I am looking for a crystal among 10 crystals that contain indium whose band gap is 1.835 eV, give or take 0.100 eV. Each candidate is calculated separately with HSEsol in VASP 6.6.1. I did not relax the structures in this step. They had been relaxed with PBE beforehand.

The mean atomic mass of each candidate is known in advance, as listed here.

| candidate | mean atomic mass (u) |
|---|---|
| GaInN2 (P3m1) | 53.14 |
| AlIn3P4 (P-43m) | 61.92 |
| NaSrIn3P4 (P-43m) | 64.33 |
| ScAlGaInO6 (R3) | 35.25 |
| AlGa2In3As4P2 (C222) | 72.71 |
| Y2AlInN4 (I-4m2) | 46.96 |
| AlGaIn4As6 (Cm) | 83.79 |
| GaIn3Sb4 (P-43m) | 112.65 |
| Li2GaInO4 (P-3m1) | 32.80 |
| InAuSb2 (R3m) | 138.83 |

Earlier results for crystals that contain indium show that those with a higher mean atomic mass mostly have a smaller band gap. This relation guides the choice among the candidates. The first calculation, for Y2AlInN4, gives a band gap of 2.565 eV. Above the target, so next comes AlIn3P4, whose mean atomic mass is higher at 61.92 u. It gives 1.810 eV. This crystal meets the criterion, so I stopped after two runs.